The search covers 13 crystals of space group I-4m2 that contain phosphorus and seeks an estimated Vickers hardness of 5.47 GPa, within 0.10 GPa. Each step is one PET-OMat-S+D3(BJ) calculation in UPET 0.3.1.

Each candidate's bulk modulus, as found in earlier calculations, is given in the table.

| candidate | bulk modulus (GPa) |
|---|---|
| Al2GaP2N | 106.06 |
| GaIn2As2P | 61.29 |
| Al2BAsP2 | 99.64 |
| Al2InAs2P | 70.71 |
| Al6GaP7 | 86.82 |
| Al2GaSbP2 | 70.93 |
| Al2InAsP2 | 75.51 |
| In2BAs2P | 72.61 |
| GaIn2P3 | 69.73 |
| AlIn2As2P | 63.45 |
| Al5Sb2P3 | 71.24 |
| Al5As2P3 | 82.36 |
| Al2GaAsP2 | 80.62 |

In earlier results for crystals of space group I-4m2 that contain phosphorus, bulk moduli and estimated Vickers hardnesses mostly rise together. A higher bulk modulus thus suggests a higher estimated Vickers hardness. The first candidate is Al6GaP7. Its estimated Vickers hardness comes out as 7.22 GPa. The value exceeds the target, so the choice moves to a lower bulk modulus. Al2GaSbP2 (70.93 GPa) gives 5.52 GPa. That is the crystal we were looking for, found after two runs.